### Biaxial strain in the (0001) plane as a control of the volume per atom in ZrSn3S8 (R-3m)

Using PBE in the unnamed plane-wave code, we search for the biaxial strain in the (0001) plane at which ZrSn3S8 (R-3m) has a volume per atom of 24.393 Å³, to within 0.060 Å³. Calculations are available only at -0.75, 0, +0.75 and +1.5 %.

The calculation at 0 %, the starting point, gives 24.496 Å³. It is known that stretching a crystal usually gives it more volume. As the result was too high, the search moved to -0.75 % and obtained 24.212 Å³. Between -0.75 % and 0 %, two adjacent settings, the result passes through 24.393 Å³ without either run falling within the tolerance. The search thus ends without a match. The nearest result, 24.496 Å³, belongs to 0 %, and interpolation places the target at about -0.27 %.